Searching crystals that contain oxygen for a target effective electron mass

This section looks for a crystal among 12 crystals that contain oxygen whose effective electron mass is 0.46 mₑ, within 0.05 mₑ. Candidates are calculated one after another with PBEsol in CP2K. For each candidate, the band gap is already known from earlier calculations:

```
candidate           band gap (eV)
V2BiSbO8 (P422)               0.9
K4HfCO6 (Imm2)                3.4
Ba2WMoO8 (I-4)                4.1
HfSi2GeO8 (I-4m2)             1.5
YScO3 (P3m1)                  3.6
Ba2ZnMoO6 (Fm-3m)             2.2
LaTaO4 (P-4m2)                2.0
LaLu3Y2O9 (Cm)                3.6
Zr2Hf3O10 (I4/mmm)            3.5
RbK2TaO8 (I-4)                3.0
Hf2WMoO10 (Pm)                0.9
LaScTaNbO8 (I-4)              3.6
```

Earlier results for crystals that contain oxygen show that those with a larger band gap mostly have a larger effective electron mass. This guides the choice of candidates.

1. First in line is RbK2TaO8, with an effective electron mass of 1.47 mₑ.
2. Too high. The search turns to HfSi2GeO8, whose band gap of 1.5 eV is smaller, and finds 0.37 mₑ.
3. That is too low, so a crystal with a larger band gap comes next: LaTaO4, with 2.0 eV. It gives 0.79 mₑ.

The search closes here with no crystal found, after three runs. Expected range for band gap, from the results and the search rule: 1.5 eV to 2.0 eV. No candidate that is still untried lies within it. Closest result: 0.37 mₑ, for HfSi2GeO8.